The aim is to find, among 10 crystals of space group Imm2, a crystal whose formation energy is -0.3955 eV/atom within 0.0300 eV/atom. We calculate one candidate after another, using AM05 in VASP 6.6.1.

For each candidate, the volume per atom is available from previous calculations and is listed below.

```json
[
  {"candidate": "Al2Ga2InAs5", "volume per atom (Å³)": 23.915},
  {"candidate": "Ga3Sb2P", "volume per atom (Å³)": 25.537},
  {"candidate": "Al3Sb2P", "volume per atom (Å³)": 26.121},
  {"candidate": "Al2Ga2InP5", "volume per atom (Å³)": 21.290},
  {"candidate": "Ga2InAs3", "volume per atom (Å³)": 24.543},
  {"candidate": "GaIn2Sb3", "volume per atom (Å³)": 32.834},
  {"candidate": "In3Sb2P", "volume per atom (Å³)": 31.537},
  {"candidate": "Ga2InSb3", "volume per atom (Å³)": 30.742},
  {"candidate": "MgCd2Se2S", "volume per atom (Å³)": 26.519},
  {"candidate": "Nb2AsP", "volume per atom (Å³)": 16.373}
]
```

Among crystals of space group Imm2, a larger volume per atom has mostly gone together with a higher formation energy in earlier results. This helps us decide which candidate to try. Starting with Al2Ga2InAs5, we get -0.3207 eV/atom. To bring the result down, we choose Al2Ga2InP5, whose volume per atom is smaller at 21.290 Å³. The calculation gives -0.4053 eV/atom. So this is the crystal in question, and no further candidates need to be checked.